We looked for the pressure at which the lattice parameter a of ScAl3N4 (Pm-3m) comes to 4.170 Å, give or take 0.003 Å. All runs were done with PW91 in VASP 6.6.1. We only have calculations at 0, 4, 8 and 12 GPa, so those are the settings to choose from.

The first run, at 0 GPa, gives 4.217 Å. The value so far is too high. Since pressure usually shortens the lattice parameters, the next setting to try is 8 GPa, which gives 4.172 Å. That result is within the tolerance, which ends the search.